The question considered here is at which pressure the volume per atom of Hf3TiO8 (P2/m) reaches 11.902 Å³, to within 0.010 Å³. It is answered by calculations with r2SCAN in VASP. The available settings are restricted to 0, 1.5, 3 and 6 GPa, and no intermediate values can be computed.

The first run, at 6 GPa, gives 11.619 Å³. At this stage the result is too low. It is known that pressure lowers the volume per atom, and the search therefore moves to 3 GPa, where the value is 11.758 Å³. According to a straight line through the last two points, the target lies at about -0.1 GPa. Of the available settings, 0 GPa is nearest. It yields 11.907 Å³. The run at 0 GPa, giving 11.907 Å³, satisfies the target of 11.902 Å³. In all, three runs were made.